**Finding a target minimum direct gap among crystals of three elements**

Goal: a minimum direct gap of 1.04 eV, within 0.08 eV. Candidates: 11 crystals of three elements. Method: r2SCAN in GPAW 26.7.0, one candidate per run. The crystal structures were relaxed beforehand with PBE+D3(BJ). We already have the mean atomic mass for all candidates. They are listed here.

\begin{tabular}{lr}
\hline
candidate & mean atomic mass (u) \\
\hline
Mg2PI (P3m1) & 52 \\
TaAsCl8 (P2) & 54 \\
In4Se3S (P3m1) & 91 \\
NaGaBr4 (Cmcm) & 69 \\
Cd2AsI (R3m) & 107 \\
Mo2TeS3 (P3m1) & 69 \\
WTeSe (P-6m2) & 130 \\
Al4Se3S (P3m1) & 47 \\
GaSBr (Pmmn) & 61 \\
MoSeS (P-6m2) & 69 \\
Ga4Se3S (P3m1) & 68 \\
\hline
\end{tabular}

For crystals of three elements, a higher mean atomic mass mostly means a smaller minimum direct gap. We use this to choose the next candidate.

We calculate Cd2AsI first. It gives 0.17 eV. This is too low. So the next crystal should have a lower mean atomic mass. We take In4Se3S, with mean atomic mass 91 u. It gives 0.90 eV. The result is below the target. Next: a crystal with a lower mean atomic mass, namely Mo2TeS3 (69 u). Result: 1.01 eV. Done. Mo2TeS3 has 1.01 eV, close enough to 1.04 eV. In total: three runs.